Finding the biaxial strain in the (0001) plane at which ScZnInO4 (R3m) reaches a target mean nearest-neighbour distance

We determine at what biaxial strain in the (0001) plane the mean nearest-neighbour distance of ScZnInO4 (R3m) comes to 2.017 Å within a tolerance of 0.001 Å. The calculations are carried out with WC in SIESTA. The setup permits computations at -2, -1, 0, +1 and +2 %, and no further settings are included in the series.

The search opens with a run at 0 %, which gives 2.032 Å.

As the current result is too high and stretching a crystal usually moves its atoms apart, the search continues on the side this indicates, with −1 %. That run gives 2.024 Å.

From a straight line through the last two points, the target should lie at about −1.9 %. The closest setting that can be used is −2 %, which yields 2.017 Å.

That is close enough to the target, so the search stops at this point, having taken three runs.